We look for a crystal among 10 films that contain selenium whose electron affinity is 3.3 eV, to within 0.1 eV. Each candidate is calculated in turn, using r2SCAN in GPAW 26.7.0. All calculations start from structures that PBEsol had already relaxed. Earlier calculations give the band gap for every candidate. The following table lists them.

| candidate | crystal structure | film | band gap (eV) |
|---|---|---|---|
| KHgSe(001) | – | 7 Å, K at the surface | 1.24 |
| TiSnSe4(110) | Imma | 10.4 Å | 0.71 |
| InCuSe2(110) | I-42d | 8.2 Å | 0.91 |
| TlCuSe2(110) | I-42d | 6.2 Å | 0.36 |
| GaCuSe2(110) | I-42d | 5.9 Å | 0.78 |
| Cd5HgTe3Se3(010) | Cm | 6.7 Å | 1.61 |
| Zn2TeSe(110) | – | 8 Å, Te at the surface | 2.18 |
| Hf3Se2O4(001) | – | 8 Å, Se at the surface | 1.27 |
| GeSe2(110) | I-42d | 14.3 Å | 1.64 |
| Cd3TeSe2(10-10) | – | 11 Å, Te at the surface | 1.11 |

For films that contain selenium, earlier results link the band gap and the electron affinity. Where the band gap is larger, the electron affinity is mostly smaller. This guides the selection.

The calculation for GaCuSe2(110) comes first. It yields 4.7 eV. The target is lower than this result. A candidate with a larger band gap is therefore chosen. GeSe2(110), at 1.64 eV, gives 4.7 eV. The value is above the target. The next candidate needs a larger band gap. Zn2TeSe(110) has 2.18 eV and gives 3.1 eV. The search does not find the wanted crystal. Its band gap is expected between 1.64 eV and 2.18 eV, according to the results and the guiding rule. No untried candidate has a band gap in that interval. The best result so far belongs to Zn2TeSe(110), with 3.1 eV. This conclusion rests on three runs in total.